Searching crystals of space group Cmmm that contain oxygen for a chosen band gap

We have 9 crystals of space group Cmmm that contain oxygen. We want one whose band gap is 3.73 eV, give or take 0.07 eV. Candidates are calculated one by one with HSEsol in VASP 6.6.1. Structural relaxation was done first, with PBE, not with the method used for the values here.

For each candidate we already have the mean atomic mass:

| candidate | mean atomic mass (u) |
|---|---|
| NaLaTi2O6 | 35 |
| TiSiO4 | 23 |
| ZrHfO4 | 56 |
| ScSbO4 | 38 |
| GeSnO4 | 43 |
| ZrSiO4 | 31 |
| La2ScTaO7 | 56 |
| TiSnO4 | 38 |
| HfSnO4 | 60 |

In crystals of space group Cmmm that contain oxygen, mean atomic mass and band gap mostly move together. Those with a higher mean atomic mass tend to have a larger band gap. We choose with this in mind.

Start with GeSnO4. The calculated band gap is 2.42 eV.

Too low. The next candidate should have a higher mean atomic mass. We take HfSnO4 (60 u), which gives 3.74 eV.

This is the crystal we were looking for.